Calculations with PET-OMAD-S in UPET 0.3.1 were used to find the biaxial strain in its plane at which the mean nearest-neighbour distance of WS2 (single layer) came to 2.420 Å, to within 0.002 Å. Runs were available for -1.5, 0, +1.5 and +3 %, and only for these.

The run at +1.5 % came first and yielded 2.410 Å.

It is known that stretching a crystal usually moves its atoms apart. With the value too low, +3 % was chosen next and gave 2.421 Å.

The search ended here, since the result was within the tolerance.